The target is a density of 6.25 g/cm³, with a tolerance of 0.30 g/cm³. There are 15 crystals of space group C2/m to choose from. Each density comes from a PBE calculation in the unnamed code.

Each candidate has a known mean atomic mass. These values are listed here.

| candidate | mean atomic mass (u) |
|---|---|
| Y | 89 |
| ZrNb2N4 | 48 |
| Hf2TaN4 | 85 |
| TiSn2O6 | 42 |
| Zr2TiO6 | 36 |
| Ga | 70 |
| Mn | 55 |
| Cl | 35 |
| Ga5As3N2 | 60 |
| Li | 7 |
| Na | 23 |
| MgScC2N2 | 20 |
| Si3GeO8 | 24 |
| Cs | 133 |
| Al4GaRu2 | 54 |

The choice of candidate relies on earlier results for crystals of space group C2/m. In those results, the density is mostly higher where the mean atomic mass is higher.

1. The first crystal tried is Ga5As3N2, with a density of 5.71 g/cm³.
2. The last result is too low. A higher mean atomic mass should help, so Ga (70 u) is calculated. It gives 6.04 g/cm³.

This crystal is the one that was searched for.